Among 12 crystals that contain phosphorus, I searched for one whose mean nearest-neighbour distance is 2.6153 Å to within 0.0300 Å. Each candidate was calculated separately with PBEsol in VASP.

The candidates and their known mean atomic mass are as follows.

| candidate | structure | mean atomic mass (u) |
|---|---|---|
| In8Sb4As3P | P3m1 | 103.83 |
| Al2In4AsP5 | Pm | 61.92 |
| Rb4PF | P-6m2 | 65.31 |
| Ga2In2As3P | R3m | 78.10 |
| AlGa2BP4 | P-42m | 37.64 |
| MoP2 | P6_3/mmc | 52.63 |
| Sr2Pd4BiAsP2 | Amm2 | 94.68 |
| Ga2AsP | P3m1 | 61.34 |
| Ga2InAs2P | Imm2 | 72.51 |
| Ga4Sb2PN | R3m | 70.92 |
| B12BiSb2As3P6 | Pm | 41.37 |
| K4AgAuP2 | Cm | 65.40 |

For crystals that contain phosphorus, earlier results show that a higher mean atomic mass mostly goes with a larger mean nearest-neighbour distance, and I choose the next candidate on that basis.

My first calculation was for MoP2. It gave 2.4298 Å. To bring the value up, I picked Al2In4AsP5, with a higher mean atomic mass (61.92 u), and got 2.4492 Å. Since the value falls short of the target, I took Ga2InAs2P, whose mean atomic mass is higher at 72.51 u. The result was 2.4485 Å. Contrary to the rule of thumb, Ga2InAs2P lies further from the target. The mean atomic mass is evidently not all that counts, and I went on with further candidates. Since the value falls short of the target, I took Ga2In2As3P, whose mean atomic mass is higher at 78.10 u. The result was 2.4759 Å. The result is below the target. Next came Sr2Pd4BiAsP2, with a higher mean atomic mass of 94.68 u, which gave 2.6294 Å. With this result inside the tolerance, I have found the crystal, after five runs.